The aim was a net spin moment per atom of 0.939 μB for MnSi (P2_13), with a tolerance of 0.020 μB, reached by varying the share of Si replaced by Ge. All runs were done in the unnamed plane-wave code at the PBEsol level. Runs were available for 0, 25, 50, 75 and 100 %, and only for these.

The first run, at 75 %, gave 0.505 μB.

The value was below the target. With one run only the direction was unknown, so 100 % was tried next, giving 0.929 μB.

With this the target of 0.939 μB was met within the tolerance, and the search stopped.